The question was which of 12 crystals that contain zinc comes to a volume per atom of 11.146 Å³, within 0.500 Å³. I calculated the volume per atom one candidate at a time with LDA in Quantum ESPRESSO.

Below is a table of the candidates with their mean atomic mass, known in advance.

```
candidate              mean atomic mass (u)
ScZnGaO4 (R3m)                           35
ZnSe (wurtzite)                          72
Zn3CdO4 (Pm-3m)                          47
LiZnAs (half-Heusler)                    49
Rb2MgZnH6 (Fm-3m)                        27
NaZnP (P4/nmm)                           40
ZnO (rock salt)                          41
Mg3ZnO4 (R-3m)                           25
Li3Zn (Fm-3m)                            22
CaZnBeGe2 (P4/nmm)                       52
ZnS (wurtzite)                           49
ZnCd2Te2Se (P3m1)                       104
```

In earlier results for crystals that contain zinc, the ones with a higher mean atomic mass mostly have a larger volume per atom too, so I picked candidates with that in mind. The search began with ZnSe, at 21.569 Å³. Being too high, the result pointed to a crystal with a lower mean atomic mass. That was ScZnGaO4, at 35 u, with a result of 10.897 Å³. That makes this crystal the one being looked for, and the search stops here.